**Mean nearest-neighbour distance of ScSe (rock salt) as a function of share of Sc replaced by Pb**

Task: find the share of Sc replaced by Pb at which ScSe (rock salt) has a mean nearest-neighbour distance of 2.79 Å (tolerance 0.02 Å). Method: PBEsol, in VASP 6.6.1. Runs can be made only at 0, 25, 50, 75 and 100 %.

The first run is at 100 % and gives 3.05 Å. Since the first run already sat at an end of the range and came out too high, every remaining candidate lies on one side of it. Next: 50 %. Result: 2.89 Å. Estimate (straight line, last two runs): 19 %. Available setting closest to it: 25 %, with 2.80 Å. This is within the tolerance, and the search ends.

The runs, in order of execution:

\begin{tabular}{lr}
\hline
share replaced (\%) & mean nearest-neighbour distance (Å) \\
\hline
100 & 3.05 \\
50 & 2.89 \\
25 & 2.80 \\
\hline
\end{tabular}